Search for the biaxial strain in the (001) plane at which BAs (zinc blende) reaches a given longitudinal speed of sound

The search looks for the biaxial strain in the (001) plane that brings the longitudinal speed of sound of BAs (zinc blende) to 8.0 km/s within 0.1 km/s, using PBEsol calculations in Quantum ESPRESSO 7.5. Only the settings -2.4, -1.2, 0, +1.2 and +2.4 % are available for runs.

The search starts at 0 % with a result of 7.7 km/s. The value is too low. With only one run the direction is unknown, so the next run probes -2.4 % and gives 8.0 km/s. That is close enough to 8.0 km/s, and no further runs are made.